We have 12 films that contain arsenic. We look for one with an electron affinity of 3.930 eV, within 0.040 eV. Each candidate is calculated separately with AM05, using SIESTA 5.4.2. All structures were first relaxed. This was done with PBE. From earlier calculations, each candidate has a known band gap. The table gives them.

| candidate | crystal structure | film | band gap (eV) |
|---|---|---|---|
| LiBeAs(100) | P4/nmm | 7.5 Å | 1.30 |
| AlGa4As5(010) | Cm | 8.2 Å | 1.17 |
| Ga5SbAs4(11-20) | R3m | 6.2 Å | 0.34 |
| Al3AsP2(11-20) | P3m1 | 3.9 Å | 2.17 |
| Ga3SbAs2(11-20) | P3m1 | 6.3 Å | 0.34 |
| Al2BiAs(11-20) | P3m1 | 12.8 Å | 0.66 |
| GaInAsP(010) | Pmc2_1 | 14.3 Å | 0.84 |
| Ga3B2SbAs4(11-20) | R3m | 7.7 Å | 0.92 |
| In3As2P(11-20) | P3m1 | 8.6 Å | 1.05 |
| Al2GaAs2P(010) | Imm2 | 6.0 Å | 0.46 |
| AlGa2InAs4(11-20) | R3m | 8.3 Å | 1.23 |
| In5AsP4(11-20) | R3m | 8.5 Å | 1.28 |

What do earlier results tell us? For films that contain arsenic, the electron affinity is mostly smaller when the band gap is larger. We pick candidates with this in mind.

1. We start with AlGa2InAs4(11-20). The result is 3.712 eV.
2. This is too low. So we pick a crystal with a smaller band gap: In3As2P(11-20), with 1.05 eV. It gives 3.882 eV.
3. Draw a straight line through the last two points. It meets the target near a band gap of 1.00 eV. The closest remaining candidate is Ga3B2SbAs4(11-20) (0.92 eV). The result is 3.911 eV.

The search ends here, since this crystal is the one we looked for.